We require a crystal, from 12 crystals of three elements, whose mean nearest-neighbour distance is 2.64 Å (tolerance 0.03 Å). Each candidate is calculated in turn with VASP at the r2SCAN level. Each candidate's mean atomic mass is known in advance, as shown here.

```
candidate	structure	mean atomic mass (u)
K4ZnAs2	R-3m	53.09
Hf7VSi8	Pmmm	95.32
Al3Ni2Ru	Cmmm	49.90
Sr4H3F5	P-43m	37.37
Pb5Te4Se	I4/mmm	162.54
Ca3SbN	Pm-3m	51.20
TaNbGe2	P-6m2	104.78
GaInS3	P6_3/mmc	56.14
TaMo3N4	R-3m	65.60
Ba3PbS4	Pm-3m	93.43
TaW2Mo	Pmmm	161.15
Zr2CN	Pm	52.12
```

Earlier results for crystals of three elements show that those with a higher mean atomic mass mostly have a larger mean nearest-neighbour distance. This guides the choice of candidates.

First candidate: Zr2CN, giving a mean nearest-neighbour distance of 2.31 Å. Next comes Hf7VSi8, chosen for its higher mean atomic mass of 95.32 u because the last result was too low, and it yields 2.67 Å. This crystal fits the target, and the search stops here.